Our target is a density of 4.79 g/cm³ for GaIn3Se2S2 (R3m), within 0.01 g/cm³. We vary the biaxial strain in the (0001) plane and calculate each setting with MACE-MPA-0+D3(BJ) in MACE 0.3.16. At present the workflow accepts just the settings 0, +0.8, +1.6 and +2.4 %.

We begin with a run at +1.6 %, which gives 4.73 g/cm³. The result so far is too low. Since stretching a crystal usually lowers its density, the search moves to 0 %, which gives 4.85 g/cm³. By a linear estimate, the target lies at about +0.80 %. The run at +0.8 %, the nearest available setting, gives 4.79 g/cm³. That meets the tolerance, and the search for 4.79 g/cm³ ends here.